An effective hole mass of 0.557 mₑ, within 0.001 mₑ, is targeted for HfSe2 (CdI2 type) by varying the strain along [1-100] under uniaxial stress. All runs were made in VASP with r2SCAN+D3(BJ). It should be kept in mind that calculations are possible at 0, +1.5, +3 and +4.5 % and at no other settings.

The initial run was done at 0 % and yields 0.326 mₑ. The first run was made at an extreme of the available settings, and its result was too low. Only settings on one side therefore remain, so +3 % was tried next. This gave 0.557 mₑ. With this, the tolerance is satisfied and the search was stopped.